For MnHg (CsCl type), the biaxial strain in the (111) plane was sought at which the volume per atom equalled 17.760 Å³ to within 0.080 Å³. All runs used PBE in VASP 6.6.1. Only the settings -3, -1.5, 0, +1.5 and +3 % were available for runs.

Run one was done at 0 % and gave 18.117 Å³.

Because stretching a crystal usually gives it more volume, and because the value so far was too high, the search continued with -1.5 %. This run gave 17.745 Å³. This was within the tolerance, and the search ended after two runs.